### Finding the biaxial strain in the (0001) plane at which AlGaInN3 (P3m1) reaches a target strain normal to the plane

For AlGaInN3 (P3m1), which biaxial strain in the (0001) plane brings the strain normal to the plane to -0.9 %? We accept a result within 0.1 %. Calculations are done with PBEsol, using VASP. The setting is limited to a fixed set. It can take -1.5, -0.75, +0.75 and +1.5 %, and nothing in between.

The search begins at -1.5 %, where the value is 0.8 %. The value so far is too high. Since a crystal that is stretched in a plane usually gets thinner across it, the next setting is -0.75 %. It gives 0.4 %. Draw a straight line through the last two points. It hits the target near +1.69 %. The next run is at +1.5 % and gives -0.9 %. The result lies within the tolerance, so the search is over.